Finding a crystal with a chosen energy above the bulk among sheets that contain copper

Among 10 sheets that contain copper, we look for an energy above the bulk of 0.613 J/m², within 0.010 J/m². The energy above the bulk of each candidate is calculated in turn, with PET-OMat-S+D3(BJ) in UPET. Earlier calculations provide the layer spacing for all candidates, listed here.

| candidate | form | layer spacing (Å) |
|---|---|---|
| GaCuI4 | 2 layers | 6.51 |
| InCuP2Se6 | 2 layers | 6.42 |
| CuAgI2 | 2 layers | 6.17 |
| CuCl | 4 layers | 5.60 |
| Al2Cu2Bi2S3Cl8 | 2 layers | 11.58 |
| InCuTe2 | 3 layers | 5.84 |
| GaCuBr4 | 3 layers | 6.09 |
| Cu2SO4 | 3 layers | 3.64 |
| Cu2WSe2S2 | 2 layers | 5.16 |
| CuTe2Cl | 3 layers | 5.34 |

The search is guided by a trend seen in earlier results for sheets that contain copper, where a larger layer spacing mostly goes with a lower energy above the bulk.

The search starts at GaCuI4, and the energy above the bulk we obtain is 0.304 J/m².

To bring the result up, we pick a crystal with a smaller layer spacing, namely Cu2SO4 at 3.64 Å. The calculation gives 0.607 J/m².

This crystal is the one we were looking for, since its result lies within the tolerance of the target.